We wish to determine the biaxial strain in the (001) plane for which Si7Sn (Amm2) has a minimum optical phonon frequency of 73.0 cm⁻¹, allowing a tolerance of 0.7 cm⁻¹. Each trial is a calculation with r2SCAN, carried out in VASP 6.6.1. Calculations are available only at the following settings: -2, -1, 0, +1 and +2 %.

At 0 %, the initial run gives 67.4 cm⁻¹. Because the value is too low and its dependence on the setting is not yet known, a second run follows at +2 %. It gives 73.4 cm⁻¹. This value is close enough to 73.0 cm⁻¹, and the search is complete after two runs. If the value is taken to vary linearly between the runs, the target of 73.0 cm⁻¹ itself corresponds to about +1.87 %.